**On the biaxial strain in the (0001) plane required for a chosen mean nearest-neighbour distance in Ti2AlN (P6_3/mmc)**

The aim is to find the biaxial strain in the (0001) plane at which Ti2AlN (P6_3/mmc) has a mean nearest-neighbour distance of 2.248 Å, to within 0.002 Å. Each run uses r2SCAN in the unnamed plane-wave code. Only the settings -2.4, -1.2, 0, +1.2 and +2.4 % can be computed.

Starting at 0 %, the calculation returns 2.263 Å. The current result is too high, and stretching a crystal usually moves its atoms apart. This points to −1.2 % as the next setting. The run there gives 2.255 Å. A straight line through the last two runs reaches the target at about −2.2 %. The nearest available setting is −2.4 %, which gives 2.247 Å. This meets the tolerance. The search is complete.